The defect formation energy of sulfur vacancies in crystals that contain sulfur and the search for a target value

Which of 12 sulfur vacancies in crystals that contain sulfur has a defect formation energy of 3.389 eV, within 0.080 eV? We calculated the defect formation energy with PBE+D3(BJ) in GPAW, one candidate at a time.

The candidates and their maximum shift of a host atom, taken from earlier calculations, are given below.

```
candidate   crystal structure                                                                                 defect  max. shift of a host atom (Å)
WSeS                    P-3m1                                                            S vacancy, cell of 23 atoms                           0.06
WMo3S8                   Pmm2                                              S vacancy (site 1 of 4), cell of 23 atoms                           0.04
W4Te3S5                    Pm                                              S vacancy (site 1 of 5), cell of 23 atoms                           0.05
TaMoSe2S2                P3m1                                             S vacancy (next to 3 Ta), cell of 23 atoms                           0.11
VMoS4                   P-6m2                                             S vacancy (next to 3 Mo), cell of 23 atoms                           0.04
ZrHf3Se3S5                 Pm                                              S vacancy (site 4 of 5), cell of 23 atoms                           0.08
TaWSe2S2                 P3m1                                              S vacancy (next to 3 W), cell of 23 atoms                           0.04
Zr2WMoS8                 P3m1                                              S vacancy (site 6 of 8), cell of 35 atoms                           0.26
Sn2SeS3                  P3m1      S vacancy (site 2 of 3), −1% biaxial strain in the (0001) plane, cell of 23 atoms                           0.69
WMoS4                   P-6m2  S vacancy (next to 3 Mo), +2.25% biaxial strain in the (0001) plane, cell of 23 atoms                           0.05
GaIn3Se3S                P3m1                                                            S vacancy, cell of 31 atoms                           0.76
Sn3Se5S                  P3m1                                                            S vacancy, cell of 35 atoms                           0.69
```

For sulfur vacancies in crystals that contain sulfur, earlier results show that the defect formation energy is mostly lower where the maximum shift of a host atom is larger. The search made use of this.

1. For the S vacancy in W4Te3S5, the first candidate, the defect formation energy is 3.962 eV.
2. To lower the result, we chose the S vacancy in Zr2WMoS8, whose maximum shift of a host atom is larger (0.26 Å). This gives 2.736 eV.
3. The linear estimate for the maximum shift of a host atom is 0.15 Å. Among those left, the S vacancy in TaMoSe2S2 is closest, at 0.11 Å. Its value is 3.408 eV.

Its value matches 3.389 eV within the tolerance, so this crystal is the one we looked for.